### Biaxial strain in the (001) plane required for a target strain normal to the plane in NiS (rock salt)

The biaxial strain in the (001) plane at which the strain normal to the plane of NiS (rock salt) reaches -0.32 %, within 0.06 %, is sought by calculations with PBEsol in GPAW. No settings other than -1, -0.5, +0.5 and +1 % can be used for runs.

The first run, at -1 %, gives 0.58 %. The value obtained so far is too high. Since a crystal that is stretched in a plane usually gets thinner across it, -0.5 % was run next, and 0.29 % was obtained. From a straight line through the two most recent results, the target is expected near +0.55 %. At +0.5 %, the closest available setting, -0.28 % is obtained. The tolerance is met, and the search is concluded after three runs.

The runs described above are collected in the following table in chronological order.

| strain (%) | normal strain (%) |
|---|---|
| -1 | 0.58 |
| -0.5 | 0.29 |
| 0.5 | -0.28 |